At what strain along [11-20] under uniaxial stress does the minimum direct gap of Sc2GaN3 (P-3m1) come to 1.821 eV, within 0.010 eV? I answered this with PBE calculations in Quantum ESPRESSO 7.5. Before these calculations, the structures were relaxed using a different method, PBEsol. Only a fixed set of settings was available for the calculations, namely -2.4, -1.6, -0.8 and 0 %, so the answer has to be one of these.

I started at 0 %, which gives 2.021 eV.

The first run used the setting at one end of the available range, and the value it gave was too high. This meant that only the settings on one side of it were left to try, so the next run used -1.6 %, which gave 1.904 eV.

A linear estimate from the last two runs puts the target at roughly -2.74 %, so the next run was at -2.4 %, the closest setting available. It gives 1.827 eV.

As this falls within the tolerance, no further runs were needed.